## Crystals of space group P3m1: identification of a crystal with a specified transverse speed of sound

Target: a transverse speed of sound of 1.552 km/s within 0.080 km/s, among 11 crystals of space group P3m1. Each candidate was calculated individually with SevenNet-0 using SevenNet 0.13.0.

Known values of the mean atomic mass for the candidates are as follows.

| candidate | mean atomic mass (u) |
|---|---|
| Si7PbC8 | 31 |
| Al3Sb2As | 67 |
| ZrHfSnO6 | 54 |
| ZrHfSnS6 | 65 |
| Hf2TiCN2 | 74 |
| CuAg2Sn | 99 |
| MgZnCu2O4 | 35 |
| AlGa3In2N6 | 46 |
| ZnInNiSn | 89 |
| ZrHfSnSe6 | 96 |
| Zn2CuO3 | 40 |

Earlier results for crystals of space group P3m1 show that those with a higher mean atomic mass mostly have a lower transverse speed of sound. This trend guided the choice of candidates.

The first candidate is Si7PbC8, with a transverse speed of sound of 4.729 km/s. To lower the result, a candidate with a higher mean atomic mass was selected: CuAg2Sn, with 99 u. It gives 1.193 km/s. The linear estimate from the last two results is a mean atomic mass of about 92 u. The closest remaining candidate is ZnInNiSn, with 89 u, and it yields 1.544 km/s. The result matches the target of 1.552 km/s within the tolerance, so this is the crystal sought.